# Screening crystals that contain nitrogen by effective hole mass

We look for an effective hole mass of 0.523 mₑ, within 0.040 mₑ, among 13 crystals that contain nitrogen. The candidates are calculated one after the other with LDA, run in GPAW. These results rest on structures relaxed with PBE, which is another method than the one used here. We start from values found in earlier calculations. The following table gives the band gap for each candidate.

```
candidate  structure  band gap (eV)
ZnSiN2           R3m          0.637
ScGa5N6           Cm          2.002
ScInN2          P3m1          0.820
GaInB2N4          Pm          1.806
GaAlN2        Pmn2_1          2.866
Sc5Ga2N7        C2/m          0.388
ScAlGa2N4       P3m1          2.425
B2PN            P3m1          0.331
Ga3In4BN8         Pm          0.331
TiSiN2O           Cm          1.965
Si3N4           P31c          4.501
YGaIn2N4          Cm          0.390
YInN2           R-3m          1.428
```

Among crystals that contain nitrogen, a larger band gap has mostly gone with a larger effective hole mass in earlier results. This helps us decide which candidate to try. We begin with Ga3In4BN8. Its effective hole mass comes out as 0.159 mₑ. We are below the target, so the next crystal should have a larger band gap. YInN2 fits, with 1.428 eV, and gives 0.624 mₑ. Following the straight line through the last two results leads to a band gap near 1.190 eV. The best match left is ScInN2, at 0.820 eV. Its value is 0.603 mₑ. That is too high, so next we pick a crystal with a smaller band gap: ZnSiN2, at 0.637 eV. It gives 0.550 mₑ. That is close enough to 0.523 mₑ, and the search ends with this crystal.